### Searching crystals of 5 elements for a given Young's modulus

The runs below search 10 crystals of 5 elements for one whose Young's modulus is 81 GPa, allowing 7 GPa either way. Each run covers one candidate and uses MACE-MPA-0+D3(BJ) in MACE.

Listed below is the mean nearest-neighbour distance for each candidate, known from calculations carried out earlier.

```
candidate       structure  mean nearest-neighbour distance (Å)
BaSrZrTiO6            I-4                                2.147
AlInBAs2P          C222_1                                2.293
LiInBiSb7Te14          Pm                                2.997
Bi4Sb4TeSe5S6          Pm                                2.822
Ba4ZrTiSn2O12      I4/mmm                                2.215
ZrTiSi2N4O2            P1                                1.717
Al3GaIn4As2P6          Pm                                2.438
Zn3Al2GaTl3O12         Cm                                1.974
ZrHfSiGeO8          I-4m2                                1.768
LiInBi4Sb4Te14       P2/m                                3.018
```

Among crystals of 5 elements, earlier results suggest that the Young's modulus mostly falls as the mean nearest-neighbour distance rises. The search uses this to choose the next candidate.

1. The search begins with ZrTiSi2N4O2, which gives 114 GPa.
2. To bring the result down, the search picks a crystal with a larger mean nearest-neighbour distance: Zn3Al2GaTl3O12 (1.974 Å). It gives 125 GPa.
3. With Zn3Al2GaTl3O12, the result went the wrong way. This shows that the mean nearest-neighbour distance is not the only factor, and the search continues from here. To bring the result down, the search picks a crystal with a larger mean nearest-neighbour distance: AlInBAs2P (2.293 Å). It gives 81 GPa.

It matches the target of 81 GPa, so the search ends here.